**Pressure as a control on the lattice parameter b of RbPbI2Br (Pmmm)**

The task: find the pressure at which RbPbI2Br (Pmmm) has a lattice parameter b of 5.4422 Å, within 0.0200 Å. We calculate with PBE+D3(BJ) in SIESTA. Here the calculation accepts only a few settings, namely 0, 2, 4 and 8 GPa.

Our first setting is 0 GPa. It gives 5.7544 Å. The value so far is too high. Since pressure usually shortens the lattice parameters, we move to 2 GPa, which gives 5.6402 Å. A linear estimate from the last two runs points to about 5.5 GPa. We run at 4 GPa, the closest setting we have, and get 5.5563 Å. The last two runs, joined by a straight line, put the target at about 6.7 GPa. We take 8 GPa as the nearest setting and find 5.4319 Å. That value lies close enough to the target, 5.4422 Å, and we stop after four runs.